Screening crystals that contain lanthanum for a target mean nearest-neighbour distance

The search covers 12 crystals that contain lanthanum. For each candidate, SevenNet calculates the mean nearest-neighbour distance with SevenNet-0. The target is 2.12 Å, with a tolerance of 0.02 Å.

The mean atomic mass of every candidate is already known and is listed below.

```
candidate           mean atomic mass (u)
LaYSc2O6 (Pmn2_1)                  41.37
NaLaHfPbO6 (F-43m)                 64.36
LaLuTa2O8 (C2)                     66.98
BaLaInO4 (I4mm)                    65.01
LaNbInC (P6_3mc)                   89.66
K3LaBr6 (Fm-3m)                    73.56
LaTaFe4Si4 (C2/m)                  65.56
La2GaAg3O6 (C2/m)                  63.93
LaAlPbO4 (I4mm)                    62.44
NaLaHfSnO6 (I-4)                   55.51
La2Ni5Cu5 (Amm2)                   74.08
LaGaO3 (Pnma)                      51.33
```

Among crystals that contain lanthanum, a higher mean atomic mass mostly goes with a larger mean nearest-neighbour distance. The search uses this to choose the next candidate.

1. The first candidate is NaLaHfPbO6. Its mean nearest-neighbour distance comes out as 2.23 Å.
2. The result lies above the target. The search moves to a lower mean atomic mass. The next candidate is La2GaAg3O6, with 63.93 u. It yields 2.14 Å.

Its result matches the target of 2.12 Å within the tolerance. This crystal is the one sought.